The task: find, among 14 crystals that contain germanium, one with a formation energy of −1.453 eV/atom, to within 0.060 eV/atom. Each candidate is calculated separately with PBE in VASP.

Here is the mean nearest-neighbour distance for each candidate, taken from earlier calculations.

```
candidate          mean nearest-neighbour distance (Å)
TiTaGe2 (Pmm2)                                   2.737
Pt2SiGe (Pmc2_1)                                 2.449
TiVSi3Ge (C2)                                    2.528
Si2GeSnN4 (I-4)                                  1.939
ZrHf2GeO8 (Amm2)                                 1.965
ScGeSbTe4 (I-4m2)                                2.960
NbInGe2O6 (Amm2)                                 1.935
Pt7IrSi6Ge2 (Pm)                                 2.440
Ti3Si4Ge2 (C222)                                 2.589
WGe2 (I4/mmm)                                    2.704
CoPtGe2 (Pmc2_1)                                 2.401
MnCuGe2O6 (R3)                                   1.929
Ge2TeSe (R-3m)                                   2.889
GeC2O6 (C222)                                    1.430
```

Earlier results for crystals that contain germanium show that a larger mean nearest-neighbour distance mostly goes with a higher formation energy. This guides the choice.

First candidate: ZrHf2GeO8. Result: −2.914 eV/atom.

The result is below the target. Next: a crystal with a larger mean nearest-neighbour distance, namely TiTaGe2 (2.737 Å). Result: −0.291 eV/atom.

A straight line through the last two results puts the target at a mean nearest-neighbour distance of about 2.395 Å. Of the remaining candidates, CoPtGe2 comes nearest (2.401 Å). It gives −0.371 eV/atom.

The search ends here without a match. The results so far and the search rule place the wanted mean nearest-neighbour distance between 1.965 Å and 2.401 Å. No untried candidate falls in that range. The closest result is that of CoPtGe2, at −0.371 eV/atom.